**Volume per atom of LuAl2BiO6 (Fm-3m) as a function of pressure**

The aim is to find the pressure at which the volume per atom of LuAl2BiO6 (Fm-3m) reaches 9.771 Å³, within 0.020 Å³. This is determined with r2SCAN calculations in VASP. Runs are available at 0, 3, 6 and 9 GPa and at no intermediate or further settings.

The first run, at 6 GPa, gives 9.882 Å³. Because pressure lowers the volume per atom, a value that is too high indicates which side to search. The next setting was 9 GPa, and the result was 9.765 Å³. This is within the tolerance, so the search ends after two runs. The interpolated setting that gives exactly 9.771 Å³ is about 8.85 GPa.